Below, the pressure is varied for CsBr (CsCl type) until its elastic constant C11 lies within 2.0 GPa of 30.9 GPa. The calculations were done in Quantum ESPRESSO 7.5 with PBEsol. Results can be looked up for the settings 0, 2, 4 and 8 GPa, but not for any intermediate setting.

We start at 8 GPa, which gives 69.2 GPa.

The first run was made at an extreme setting, and the result was above the target. Only one side of the range is left to try. With 4 GPa the value is 51.7 GPa.

A straight line through the last two runs reaches the target at about -0.8 GPa. The nearest setting available is 0 GPa, which gives 31.2 GPa.

Since this is within the tolerance, the search is complete.

Here are all the runs from this section, in the order they were made.

```
pressure (GPa)  C11 (GPa)
8                    69.2
4                    51.7
0                    31.2
```